This search targets a formation energy of -0.4428 eV/atom, within 0.0090 eV/atom, for BaGe2 (I4_1/amd). The variable is the share of Ge replaced by Si, and PET-MAD-S 1.6 calculations in UPET 0.3.1 supply each value. Only the settings 0, 25, 50, 75 and 100 % enter the calculations, so the answer must come from among them.

We begin at 100 % and obtain -0.4024 eV/atom. With the first run at the edge of the range and its value too high, every remaining candidate lies on one side. The search turns to 50 % and obtains -0.4912 eV/atom. A straight line through the last two runs reaches the target at about 77 %. The nearest available setting is 75 %, and it gives -0.4484 eV/atom. This is within the tolerance of the target value, so the search ends.